For Ti (hcp), the in-plane stress depends on the biaxial strain in the (10-10) plane. We look for the setting that gives 5.412 GPa, within 0.600 GPa, using GFN1-xTB in tblite. The available settings are limited to -2.4, -1.2, +1.2 and +2.4 %. Other settings cannot be computed.

The first run, at +1.2 %, gives 2.765 GPa.

Here the result is too low. Since more stretching needs more tensile stress, we can tell where to look rather than guess. The next run uses +2.4 %, and it yields 5.341 GPa. At +2.4 % we obtain 5.341 GPa, and the target is met. In total the search took two runs.